### Searching crystals that contain tungsten for a chosen electronic permittivity

This search goes through 14 crystals that contain tungsten to find one with an electronic permittivity of 4.984, within 0.100. The electronic permittivity is calculated with PBEsol in VASP, one candidate at a time. The table below collects the band gap for all candidates, known from earlier calculations.

```json
[
  {"candidate": "Na2WO4 (spinel)", "band gap (eV)": 4.9},
  {"candidate": "ZrWMoO8 (Cm)", "band gap (eV)": 2.8},
  {"candidate": "Li2ZrWO6 (P4/m)", "band gap (eV)": 2.1},
  {"candidate": "Na4WMoO8 (F-43m)", "band gap (eV)": 4.5},
  {"candidate": "Ba2CdWO6 (Fm-3m)", "band gap (eV)": 3.0},
  {"candidate": "Li2WO4 (spinel)", "band gap (eV)": 4.7},
  {"candidate": "Ca3WO6 (R-3)", "band gap (eV)": 3.4},
  {"candidate": "CaWPb2O6 (Fm-3m)", "band gap (eV)": 2.3},
  {"candidate": "Sr2WMoO8 (I-4)", "band gap (eV)": 3.9},
  {"candidate": "Ba2ZnWO6 (Fm-3m)", "band gap (eV)": 2.9},
  {"candidate": "MgZnW2O8 (P2)", "band gap (eV)": 3.1},
  {"candidate": "BaSrCaWO6 (I-4)", "band gap (eV)": 3.0},
  {"candidate": "Na2WSnO6 (R-3)", "band gap (eV)": 2.9},
  {"candidate": "WTeO6 (R-3)", "band gap (eV)": 1.9}
]
```

What do earlier results for crystals that contain tungsten tell us? Mostly, a larger band gap goes together with a lower electronic permittivity, and we will let this guide the choice.

Starting with Li2WO4, the calculation yields 3.430. Because the result is too low, we choose MgZnW2O8, whose band gap of 3.1 eV is smaller. Its result is 4.938. This is the crystal we were looking for, so the search is finished.